For Al3Ga3As2N4 (Amm2), we look for the pressure at which the lattice parameter b comes to 3.00 Å, allowing a deviation of 0.01 Å. Each run uses PET-OMAD-S in UPET 0.3.1. Calculations are available only at the following settings: 0, 5, 10 and 20 GPa.

Starting at 0 GPa, the calculation yields 3.18 Å. Recall that pressure usually shortens the lattice parameters. The value so far being too high, the next run takes 10 GPa, and the result is 3.09 Å. Fitting a straight line to the last two results puts the target at roughly 20.0 GPa. Running at 20 GPa, the nearest setting, gives 3.00 Å. That value lies close enough to the target of 3.00 Å, and the search stops after three runs.